## Control of the minimum direct gap of Si (diamond) by thickness of a hydrogen-capped film with (001) faces

At which thickness of a hydrogen-capped film with (001) faces does the minimum direct gap of Si (diamond) reach 1.6 eV, within 0.1 eV? We answer this with PBEsol calculations in GPAW. The accessible settings are restricted to 4.1, 5.4, 6.8 and 8.2 Å.

At 5.4 Å, the result is 1.9 eV. This is too high, and one run does not show the direction, so a second run follows at 8.2 Å. It gives 1.4 eV. The target lies between the results at 5.4 Å and 8.2 Å, so 6.8 Å is tried next. It gives 1.6 eV. This meets the target of 1.6 eV within tolerance, ending the search after three runs.